Maximum atomic spin moment of TiAl3O6 (R3) as a function of share of Al replaced by Ga

To find the share of Al replaced by Ga that gives TiAl3O6 (R3) a maximum atomic spin moment of 0.764 μB (within 0.004 μB), we ran a series of PBEsol calculations in ABINIT. Keep in mind that the calculations are available at 0, 33.3, 66.7 and 100 % and at no other settings.

Run 1 is at 100 % and yields 0.681 μB.

We began at the edge of the range of settings, and the value fell short. The search can only continue on the remaining side, and the next candidate is 33.3 %, giving 0.762 μB. This is acceptably close to the target of 0.764 μB, so the search is complete.